# Finding a crystal with a chosen lattice thermal conductivity at 300 K among crystals that contain gallium

This section records a search among 14 crystals that contain gallium for one with a lattice thermal conductivity at 300 K of 15 W/(m K), with a tolerance of 1 W/(m K). Candidates are calculated one after another with PBEsol using the unnamed plane-wave code.

Values of the Debye temperature for all candidates, obtained in earlier calculations, are collected in the table below.

| candidate | structure | elastic Debye temperature (K) |
|---|---|---|
| GaIn4Sb2P3 | Imm2 | 253 |
| Ga3InSb2As2 | P3m1 | 260 |
| Ga2InSbAs2 | P3m1 | 259 |
| AlGa4As2P3 | R3m | 397 |
| AlGaSbP | P3m1 | 336 |
| Ga4In2Sb3As3 | P3m1 | 254 |
| Ga4In3Sb7 | R3m | 219 |
| Al3GaIn2Sb6 | P3m1 | 237 |
| Ga4SbAsP2 | I-42m | 347 |
| Al2GaIn2As5 | R3m | 299 |
| Ga2In5As7 | R3m | 254 |
| Ga3In2As2P3 | R3m | 324 |
| AlGa2In2Sb5 | R3m | 225 |
| AlGaIn2Sb4 | P-4m2 | 220 |

Previous work on crystals that contain gallium shows that a higher Debye temperature usually goes with a higher lattice thermal conductivity at 300 K. Within crystals that contain gallium, this serves as a guide when choosing which candidate to calculate.

The first candidate is GaIn4Sb2P3, with a lattice thermal conductivity at 300 K of 8 W/(m K). Since the result falls short of the target, Al2GaIn2As5 is chosen next for its higher Debye temperature of 299 K. Its value is 15 W/(m K). The crystal sought has therefore been found, after two runs.